The aim is to find the share of Ga replaced by In at which AlGa3O6 (Cm) has a lattice parameter c of 6.653 Å, within 0.003 Å. The lattice parameter c is calculated with PBEsol in the unnamed code. For this search, runs are limited to 0, 33.3, 66.7 and 100 %.

At 33.3 %, the first calculation yields 5.918 Å. This is below the target. One run does not show which direction raises the value, so a second run is made at 66.7 %. It gives 6.654 Å. This is within the tolerance of the target, and the search stops after two runs.